The density of Os (hcp) depends on the biaxial strain in the (11-20) plane, and PBE runs in VASP 6.6.1 are used to find where it reaches 21.79 g/cm³, within 0.05 g/cm³. Runs are available only at the following settings: 0, +1, +2 and +3 %.

The search starts at 0 %, where the result is 22.14 g/cm³.

It is known that stretching a crystal usually lowers its density. As the value so far is too high, +2 % is the appropriate next setting. It yields 21.51 g/cm³.

From the last two runs, a linear estimate places the target at about +1.1 %. At +1 %, the nearest setting available, the result is 21.82 g/cm³.

This value is close enough to the target, and the search stops here.